Here the question is which of 10 crystals that contain silicon gives a minimum direct gap of 2.32 eV. A deviation of 0.20 eV is allowed. The minimum direct gap is calculated candidate by candidate, using PBEsol in Quantum ESPRESSO. The structures came from an earlier relaxation. That relaxation used PBE.

The table below shows the known mean atomic mass of each candidate.

| candidate | structure | mean atomic mass (u) |
|---|---|---|
| Si3SnO8 | C2/m | 27.6 |
| HfTiSi2O8 | I-4m2 | 34.2 |
| SiGeSn2O8 | Pm | 38.8 |
| SiO2 | P3_221 | 20.0 |
| SiGe | zinc blende | 50.4 |
| HfSiO4 | P-4m2 | 45.1 |
| Si3GeO8 | Cmmm | 23.7 |
| SiO2 | Pna2_1 | 20.0 |
| Si5GeN8 | R-3m | 23.2 |
| SiO2 | fluorite | 20.0 |

The choice is guided by earlier results. In crystals that contain silicon, the mean atomic mass and the minimum direct gap mostly move in opposite directions. A higher mean atomic mass points to a smaller minimum direct gap.

1. The first candidate is SiO2 (P3_221). Its minimum direct gap comes out at 5.90 eV.
2. That is too high. So the next crystal should have a higher mean atomic mass. The choice is HfSiO4, with a mean atomic mass of 45.1 u. It gives 2.36 eV.

This crystal meets the target of 2.32 eV. The search is complete.